### A screen of crystals that contain sulfur for a chosen bulk modulus

We screened 11 crystals that contain sulfur for a bulk modulus of 114.13 GPa, within 2.00 GPa, by calculating one candidate at a time with MACE-MPA-0 in MACE. The volume per atom of each candidate, known from earlier calculations, is listed below.

| candidate | structure | volume per atom (Å³) |
|---|---|---|
| Zn3CdSeS3 | Amm2 | 22.49 |
| ZnNiSeS | Cm | 19.72 |
| RuPbSO2 | P4/mmm | 16.02 |
| Sc2AsS | R-3m | 19.18 |
| Mn2HgSe2S | Imm2 | 26.34 |
| Cr4AlAuS8 | F-43m | 18.47 |
| Hg6TeSe3S2 | P3m1 | 30.78 |
| CsErS4 | P4/nbm | 25.72 |
| ZrHgS3 | R-3c | 23.44 |
| Cu2HgSnSe3S | Cm | 24.59 |
| Al2CS | P-4m2 | 15.30 |

Candidates were chosen according to earlier findings for crystals that contain sulfur, in which a larger volume per atom mostly accompanied a lower bulk modulus.

We began with Sc2AsS, which gave 84.55 GPa.

The value lay below the target, and the search moved to a smaller volume per atom. The candidate RuPbSO2, with a volume per atom of 16.02 Å³, gave 99.43 GPa.

To raise the result, we selected Al2CS, whose volume per atom of 15.30 Å³ was smaller, and obtained 115.49 GPa.

The search among crystals ended here, as this candidate matched the target within the tolerance.